At which biaxial strain in the (0001) plane does the maximum zone-centre phonon frequency without LO shift of HfMoN2 (P-6m2) reach 667 cm⁻¹, within 8 cm⁻¹? Calculations with PET-OMAD-S in UPET answer this. Runs can only be done at -4.5, -3, -1.5 and 0 %. Nothing in between is available.

The search begins at 0 %, with a result of 567 cm⁻¹. Run 1 was at an end of the available range. The value was too low. The search continues on the one remaining side. Setting -3 % gives 665 cm⁻¹. That is close enough to the target of 667 cm⁻¹, so the search stops here after two runs.